**Finding the biaxial strain in the (0001) plane that gives GaAlN2 (P3m1) the wanted volume per atom**

I need the biaxial strain in the (0001) plane at which GaAlN2 (P3m1) has a volume per atom of 11.478 Å³, with a tolerance of 0.030 Å³. To find it I ran PBE calculations in the unnamed code at several settings. I can run the calculation at -2, -1, 0, +1 and +2 % and at no other setting.

My first setting was 0 %, which gives 11.201 Å³.

Status: the value is too low. From physics, stretching a crystal usually gives it more volume. I therefore ran +1 % next, which returned 11.370 Å³.

From the last two runs, a linear estimate points to about +1.6 %, so I chose +2 % as the nearest available setting. It gives 11.538 Å³.

No setting meets the target. The target of 11.478 Å³ lies between the results for +1 % and +2 %, which are neighbours, but neither is within tolerance. The closest is +2 % with 11.538 Å³. A straight line between the two results reaches 11.478 Å³ at about +1.6 %.

The complete run log, in order of execution, is as follows.

| strain (%) | volume per atom (Å³) |
|---|---|
| 0 | 11.201 |
| 1 | 11.370 |
| 2 | 11.538 |